**Tuning the volume per atom of Al2CoAg (P4/mmm) by biaxial strain in the (001) plane**

Sought: the biaxial strain in the (001) plane that gives Al2CoAg (P4/mmm) a volume per atom of 13.50 Å³ ± 0.01 Å³. Method: PBEsol. Program: SIESTA. Calculations are available only at -3, -2, -1 and 0 %.

An initial calculation at 0 % gives 13.71 Å³.
It is known that stretching a crystal usually gives it more volume. As the value so far is too high, the search continued with −2 %. The result was 13.57 Å³.
The straight line through the previous two results meets the target at roughly −3.0 %, so the next run is at −3 %, the closest setting available. It gives 13.51 Å³.
The deviation from the target 13.50 Å³ is within the tolerance, so the search stops here.